Using the unnamed code and HSE06, we look for the pressure at which the calculated band gap of SrBi2O6 (P-31m) equals 2.958 eV, allowing a deviation of 0.010 eV. All calculations start from structures that were relaxed with r2SCAN in a previous step. Only 0, 3, 6, 9 and 12 GPa are available as settings for the runs, and any answer must be chosen from among them.

At 0 GPa, where we start, the calculation gives 2.769 eV.

Run one took an extreme setting and fell short. Settings on one side are all that is left. Trying 6 GPa gives 2.920 eV.

The result improved but did not reach the target, so we continue to 12 GPa, where the calculation gives 2.996 eV.

A linear estimate from the last two runs puts the target at roughly 9.0 GPa. The nearest setting available is 9 GPa, which gives 2.965 eV.

This lies within the tolerance of the target, so the search ends here.